Among 13 crystals of four elements, one with an effective hole mass of 3.01 mₑ, within 0.09 mₑ, was sought. The effective hole mass was calculated for one candidate at a time with SIESTA at the RPBE level. The calculations were based on structures relaxed in advance with PBE.

For each candidate, the band gap was determined in earlier calculations. These values are listed in the following table.

```
candidate    structure  band gap (eV)
Ga2In3As2P3       Imm2           0.39
Zr2HfGeS8         Pmm2           0.30
Ba2ZrTiO6       P4/mmm           2.20
Al2Ga4As3P3       P3m1           0.98
Al2Ga2InSb5         Cm           0.35
LiTa2AgO6         Cmmm           1.66
ScNbPb2O6         Amm2           2.88
NaLiNb2O6           R3           3.17
CsLaNb2O7       P4/mmm           1.55
Zn2GeSnO6           R3           1.76
SrSn2PbO6        I-42m           1.28
HfAl2PbO6         Imm2           3.07
HfTi2Ge3O9        P4mm           1.50
```

Among crystals of four elements, a larger band gap has mostly been found together with a larger effective hole mass in earlier results. The choice of the next candidate is guided by this.

For HfTi2Ge3O9, calculated first, the result was 0.79 mₑ. The value falls short of the target. Accordingly, NaLiNb2O6, whose band gap is larger at 3.17 eV, was calculated next and yielded 2.96 mₑ. This crystal is therefore the one that was sought, and the search is ended.